**Determination of the share of Cu replaced by Pt at which Cu (fcc) attains a target Young's modulus**

The question addressed was at which share of Cu replaced by Pt the Young's modulus of Cu (fcc) attains 188.95 GPa, within 3.00 GPa. It was answered by PBEsol calculations performed with GPAW 26.7.0. For this search, computations are limited to the settings 0, 25, 50 and 75 %.

The first run, at 25 %, gave 163.75 GPa. With the value below the target and only one run available, a second point was required. At 50 %, 188.47 GPa was obtained. The target of 188.95 GPa is thus met within the tolerance, and the search is ended after two runs.